Our task is to find, among 10 crystals that contain bromine, a crystal whose minimum direct gap equals 2.223 eV within 0.040 eV. Calculations with rev-vdW-DF2 in VASP are carried out for one candidate at a time.

Earlier calculations provide the formation energy for every candidate. These values are collected below.

| candidate | formation energy (eV/atom) |
|---|---|
| CdPbBr4 (P2/m) | -1.10 |
| Ca3SnBr8 (P3m1) | -2.00 |
| GaAgBr2Cl2 (C2/m) | -0.88 |
| ZrPbBr6 (P312) | -1.48 |
| PbBr2 (R-3m) | -1.14 |
| SnPbBr4 (R-3m) | -1.07 |
| Al2InTlBr8 (P-1) | -1.18 |
| PbIBr (P3m1) | -1.04 |
| SnPbI2Br2 (Pm) | -0.97 |
| ZrBr4 (P2/c) | -1.68 |

The choice is guided by a tendency seen in earlier results for crystals that contain bromine: a higher formation energy mostly goes with a smaller minimum direct gap.

The first candidate is ZrPbBr6. Its minimum direct gap comes out as 2.584 eV. The value lies above the target, which points to a crystal with a higher formation energy. For Al2InTlBr8, with -1.18 eV/atom, the result is 2.239 eV. This meets the requirement, and the search is complete after two runs.